Finding the pressure that gives YSb (rock salt) the wanted mean nearest-neighbour distance

This memo tracks a search on YSb (rock salt). The pressure is varied until the mean nearest-neighbour distance is 3.05 Å within 0.01 Å. All runs use PBEsol in GPAW. The calculations cover 0, 1.5, 3 and 4.5 GPa. No other settings are available.

At 4.5 GPa, the first calculation gives 2.99 Å. The value so far is too low. Since pressure usually brings the atoms closer together, the next setting is 3 GPa. It gives 3.01 Å. The last two points, joined by a straight line, hit the target near 0.0 GPa. Next run: 0 GPa. Result: 3.05 Å. This falls within the tolerance, and the search is done.